Lattice parameter c of AlB2As3 (P-3m1) as a function of pressure

At which pressure does the lattice parameter c of AlB2As3 (P-3m1) reach 19.28 Å, to within 0.03 Å? Calculations with PET-OMAD-S+D3(BJ) in UPET 0.3.1 answer this. No setting other than 0, 0.5, 1 and 1.5 GPa can be run.

The search begins at 0 GPa, which gives 19.36 Å. So far the result is too high. It is known that pressure usually shortens the lattice parameters. The search therefore moves to 1 GPa, which gives 19.10 Å. A straight line through the two latest points meets the target at roughly 0.31 GPa. Next is 0.5 GPa, the nearest available, giving 19.26 Å. That is within the tolerance, so the search ends here.